**Finding the biaxial strain in the (001) plane that gives In2CoNi (P4/mmm) a chosen volume per atom**

At which biaxial strain in the (001) plane does the volume per atom of In2CoNi (P4/mmm) come to 14.681 Å³, within 0.006 Å³? This is answered with calculations using PBEsol in the unnamed plane-wave code. The choice is limited to -2.4, -1.6, -0.8 and 0 %, because runs were possible only at these settings.

A first run at 0 % results in 14.772 Å³. Up to this point the value was too high. It is known that stretching a crystal usually gives it more volume, so the search moved to -0.8 % and obtained 14.712 Å³. The value approached the target but did not reach it, so -1.6 % is tried next and gives 14.681 Å³. The difference from the target is within the tolerance, and the search was complete after three runs.